## Which of the crystals of two elements has the wanted electronic permittivity

Here, 8 crystals of two elements are candidates, and the task is to find one whose electronic permittivity is 2.163, within 0.080. Electronic permittivity is calculated for each in turn with LDA in VASP. PBEsol was used beforehand to relax the crystal structures. Earlier calculations give the band gap for each candidate, as listed below.

\begin{tabular}{lr}
\hline
candidate & band gap (eV) \\
\hline
Si3N4 (I-43d) & 3.930 \\
Si3N4 (P6\_3/m) & 4.149 \\
CaF2 (fluorite) & 7.073 \\
MgF2 (fluorite) & 6.127 \\
KCl (rock salt) & 4.822 \\
KBr (rock salt) & 4.094 \\
CaI2 (Pnnm) & 3.217 \\
CaBr2 (Pnnm) & 4.356 \\
\hline
\end{tabular}

Among crystals of two elements, a larger band gap has mostly gone with a lower electronic permittivity in earlier results. The search uses this as a guide.

The first candidate is KCl, with an electronic permittivity of 2.422. MgF2 follows, as its band gap of 6.127 eV is larger and the last result was too high. The result is 2.126. This matches the target of 2.163 within the tolerance, and after two runs the crystal sought has been found.